The question is which of 9 crystals that contain indium has a band gap of 0.42 eV, within 0.10 eV. I calculated the band gap one candidate at a time with PBEsol in Quantum ESPRESSO. The table below lists the volume per atom of every candidate, as known from earlier calculations.

```json
[
  {"candidate": "In5As4P (R3m)", "volume per atom (Å³)": 27.6},
  {"candidate": "GaIn2SbAs2 (Imm2)", "volume per atom (Å³)": 28.2},
  {"candidate": "In7Sb3As4 (R3m)", "volume per atom (Å³)": 31.0},
  {"candidate": "AlIn2SbP2 (I-4m2)", "volume per atom (Å³)": 26.2},
  {"candidate": "GaIn3N4 (R-3m)", "volume per atom (Å³)": 11.7},
  {"candidate": "LiInF4 (Cmmm)", "volume per atom (Å³)": 12.2},
  {"candidate": "In2SnO5 (Pnma)", "volume per atom (Å³)": 14.1},
  {"candidate": "Zn2Al2GaInO8 (C2/m)", "volume per atom (Å³)": 10.5},
  {"candidate": "ScAlIn2N4 (R3m)", "volume per atom (Å³)": 11.1}
]
```

In earlier results for crystals that contain indium, the ones with a larger volume per atom mostly had a smaller band gap, which is what I used here.

I began with In7Sb3As4. Its band gap comes out at 0.00 eV. That is too low. The next candidate has a smaller volume per atom. It is In5As4P, at 27.6 Å³, and it gives 0.00 eV. To bring the value up, AlIn2SbP2 is chosen for its smaller volume per atom (26.2 Å³). Result: 0.38 eV. So this is the crystal I was looking for.